The task is to bring the lattice parameter c of TiAl (P4/mmm) to 3.9968 Å, within 0.0040 Å, by changing the pressure. Each run is a PBEsol calculation in VASP. Only a fixed set of settings can be used. These are 0, 2, 4, 6 and 8 GPa.

We start at 0 GPa. The result is 4.0382 Å.

The last run gives a value that is too high. The next setting follows from the fact that pressure usually shortens the lattice parameters. It is 2 GPa, and it gives 4.0166 Å.

Fit a straight line to the last two points. It predicts the target at about 3.8 GPa. So we try 4 GPa, which gives 3.9964 Å.

This is close enough to 3.9968 Å. The search ends after three runs.